Here I look among 11 crystals of two elements for one with a minimum direct gap of 3.41 eV within 0.20 eV, calculating each candidate in turn with HSE06 in VASP 6.6.1. All structures were first relaxed with r2SCAN+rVV10, and I used them as they were.

I use the known mean atomic mass of the candidates, given in the following table.

| candidate | structure | mean atomic mass (u) |
|---|---|---|
| GeTe | Pnma | 100 |
| Se2C | Pa-3 | 57 |
| SnC | P6_3/mmc | 65 |
| SiGe3 | Imm2 | 61 |
| MoF6 | Im-3m | 30 |
| BN | P6_3/mmc | 12 |
| GeO | P4/nmm | 44 |
| MoBr6 | Im-3m | 82 |
| SrO | P4/nmm | 52 |
| PbS | Cmcm | 120 |
| Tl2O | R-3m | 142 |

Earlier results for crystals of two elements show that those with a higher mean atomic mass mostly have a smaller minimum direct gap. I use this to choose the next candidate. I start with PbS, whose minimum direct gap comes out as 1.68 eV. To bring the value up I need a lower mean atomic mass, so I calculate MoBr6 (82 u) and find 1.66 eV. The result for MoBr6 moved away from the target, against the rule of thumb. So the mean atomic mass is not all that counts, and I continue the search. Since that falls short, I pick SrO, with the lower mean atomic mass of 52 u. Its result is 5.03 eV. The straight line through the last two results crosses the target at a mean atomic mass of about 66 u. I therefore calculate SnC (65 u), which gives 0.73 eV. A linear estimate from the last two results gives a mean atomic mass of about 57 u. The closest remaining candidate is Se2C (57 u), which yields 3.30 eV. That matches the target of 3.41 eV within the tolerance, so I stop here.